The biaxial strain in the (0001) plane at which MgTe (wurtzite) reaches a given density

The question here is what biaxial strain in the (0001) plane brings the density of MgTe (wurtzite) to 3.568 g/cm³, within 0.006 g/cm³. Runs with PET-OMat-S in UPET 0.3.1 are used to find it. The settings covered by the runs are -1, 0, +1 and +2 %. No other settings can be checked with this data.

Starting at 0 %, the calculation gives 3.653 g/cm³. Because stretching a crystal usually lowers its density, a value that is too high tells us which side to search next. The next setting is +2 %, with a result of 3.568 g/cm³. This is within the tolerance, and the search ends after two runs.